The aim is a work function of 4.181 eV for ReWMo2S8 (single layer), within 0.007 eV. The strain along a shortest lattice vector under uniaxial stress required is searched for with r2SCAN in GPAW. Calculations are available for -2, -1, 0, +1 and +2 % only.

The search is started at 0 %, which gives 4.266 eV. The value is too high. Since one run does not show which way to go, a second run is made at +2 %, giving 4.321 eV.

A linear estimate from the last two runs places the target at about -3.1 %, so the nearest available setting, -2 %, is used. It gives 4.183 eV. With this, the tolerance is satisfied. In total, three runs were made.